# Controlling the mean nearest-neighbour distance of MgBr2 (CdI2 type) with the biaxial strain in the (0001) plane

For MgBr2 (CdI2 type), we look for the biaxial strain in the (0001) plane that brings the mean nearest-neighbour distance to 2.6782 Å, allowing a tolerance of 0.0010 Å. Each run is a PET-OMat-S+D3(BJ) calculation in UPET 0.3.1. The settings open to us are limited to -1, -0.5, 0, +0.5 and +1 %, so only these can be considered.

A first run at 0 % gives a value of 2.6729 Å. The result is too low. Physics helps with the next choice here: stretching a crystal usually moves its atoms apart. Following this, we move to +1 %, which gives 2.6836 Å. Fitting a straight line to the last two points, we expect the target at roughly +0.50 %. The closest available choice, +0.5 %, yields 2.6783 Å. The result is within the tolerance of the target value, so no further runs are needed. In total the search took three runs.